For Ru2SiGe (Pmn2_1), at which biaxial strain in the (001) plane does the density come to 8.844 g/cm³ within 0.010 g/cm³? This is settled by MACE-MPA-0 calculations in MACE. For reference, the available settings are -1, -0.5, 0, +0.5 and +1 %, and no others.

A first calculation at -0.5 % comes out at 8.790 g/cm³.

-1 % was chosen next because stretching a crystal usually lowers its density and the last value was too low. It comes out at 8.846 g/cm³.

-1 % gives 8.846 g/cm³, close enough to 8.844 g/cm³. Search closed after two runs.

If one interpolates between the runs, the setting for exactly 8.844 g/cm³ comes out near -0.982 %.